The aim is to find the strain along [1-100] under uniaxial stress that brings the minimum direct gap of BN (wurtzite) to 8.189 eV, within 0.020 eV. This is done by a sequence of calculations with WC in FLEUR MaX-R8.1. The geometries had been obtained in advance by relaxation with LDA. The settings open to calculation are restricted to -1, 0, +1 and +2 %.

The search is begun at 0 %, where 8.327 eV is obtained. This value is too high. Since a single run does not show in which direction to proceed, a second run is made at +2 %. It gives 7.917 eV. A linear estimate from the last two runs places the target at about +0.7 %. The run is therefore made at +1 %, the nearest available setting, and yields 8.198 eV. This value lies within the tolerance of the target, so the search is concluded after three runs.

The complete set of runs discussed above is given in the table that follows, arranged in the order of execution.

```
strain (%)  minimum direct gap (eV)
0                             8.327
2                             7.917
1                             8.198
```